It was to be determined which of 12 crystals that contain lithium has a maximum zone-centre phonon frequency without LO shift of 345.09 cm⁻¹ within 10.00 cm⁻¹. Candidates were calculated one after the other using UPET 0.3.1 at the PET-MAD-S 1.6 level. The candidates are listed below together with their volume per atom, taken from earlier calculations.

| candidate | volume per atom (Å³) |
|---|---|
| Li3Os4Si3 (C2/m) | 12.1 |
| Li3Hg (Fm-3m) | 17.1 |
| Li2MgIn (Heusler) | 18.5 |
| Li5AgCl6 (P-3m1) | 17.6 |
| Li2GePbSe4 (I-4) | 27.9 |
| LiAgCl2 (P4/mmm) | 20.0 |
| Li2AuBi (F-43m) | 19.1 |
| Li2Mg2CS (P4mm) | 16.0 |
| Li2AlRh (F-43m) | 13.2 |
| LiPbN (P4_2/mmc) | 16.9 |
| Li2Ag (P6/mmm) | 15.9 |
| Li2WGeSe6 (R3) | 22.1 |

Since, for crystals that contain lithium, a larger volume per atom has mostly been accompanied by a lower maximum zone-centre phonon frequency without LO shift in earlier results, candidates are chosen with this in view. The first candidate was Li2Mg2CS, for which a maximum zone-centre phonon frequency without LO shift of 529.67 cm⁻¹ was obtained. The value exceeds the target. Accordingly, Li2WGeSe6, whose volume per atom is larger at 22.1 Å³, was calculated next and yielded 277.24 cm⁻¹. A linear estimate from the last two results placed the target at a volume per atom of about 20.5 Å³. The nearest candidate left was LiAgCl2 (20.0 Å³), which gave 207.45 cm⁻¹. Against expectation, the value for LiAgCl2 lies further from the target. Evidently the volume per atom does not determine the outcome alone. The search was continued. A result below the target was obtained, so LiPbN was selected, having a smaller volume per atom of 16.9 Å³. The calculation gave 730.20 cm⁻¹. A linear estimate from the last two results indicated a volume per atom of about 19.2 Å³. The nearest remaining candidate, Li2AuBi (19.1 Å³), yielded 276.59 cm⁻¹. Drawing a straight line through the previous two results pointed to a volume per atom of about 18.8 Å³. Among those left, Li2MgIn (18.5 Å³) was closest. Its result was 341.25 cm⁻¹. This crystal is therefore the one that was sought, and the search is ended.